**Biaxial strain in the (110) plane that gives AuPd3 (Cu3Au type) the wanted strain normal to the plane**

Calculations with PBEsol in SIESTA 5.4.2 are used to find a suitable biaxial strain in the (110) plane for AuPd3 (Cu3Au type). The target is a strain normal to the plane of 1.06 %. The tolerance is 0.20 %. Calculations are restricted to the settings -2, -1, +1 and +2 %.

A first calculation is made at +1 %. It returns −0.94 %. The current value is too low. It is known that a crystal that is stretched in a plane usually gets thinner across it. The search therefore moves to −2 %, which gives 2.33 %. A linear estimate from the last two runs puts the target near −0.8 %. The closest setting that can be used is −1 %. It gives 1.05 %. The result is close enough to the target. The search finishes after three runs.